# Selection of a crystal by longitudinal speed of sound from crystals of space group Cm

A longitudinal speed of sound of 6.04 km/s, to within 0.10 km/s, is the aim of a search among 10 crystals of space group Cm. Candidates are calculated one at a time with PBEsol in the unnamed code.

The candidates are listed below together with their mean nearest-neighbour distance, taken from earlier calculations.

```
candidate   mean nearest-neighbour distance (Å)
Li3AlGa2O6                                 1.80
AlIn2AsP2                                  2.44
ZnCdO2                                     2.02
In2BAsP2                                   2.20
GaIn2AsP2                                  2.44
Li3Al2GaO6                                 1.78
AlGaInSb3                                  2.68
Si2GeSn3N8                                 1.92
SiGe2Sn3N8                                 1.96
ThZrTiO6                                   1.99
```

It is known from earlier results for crystals of space group Cm that the longitudinal speed of sound is mostly lower when the mean nearest-neighbour distance is larger. The search is directed accordingly. As the first candidate, In2BAsP2 is calculated, and its longitudinal speed of sound comes out as 5.18 km/s. The value lies below the target. The next candidate, SiGe2Sn3N8, has a smaller mean nearest-neighbour distance (1.96 Å) and yields 7.38 km/s. A straight line through the last two results places the target at a mean nearest-neighbour distance of about 2.11 Å. Of the remaining candidates, ZnCdO2 comes nearest (2.02 Å) and gives 4.99 km/s. A mean nearest-neighbour distance of about 1.99 Å is estimated for the target by a straight line through the last two points. ThZrTiO6, with 1.99 Å, comes nearest and yields 6.00 km/s. With this result, the search is concluded. This crystal meets the target.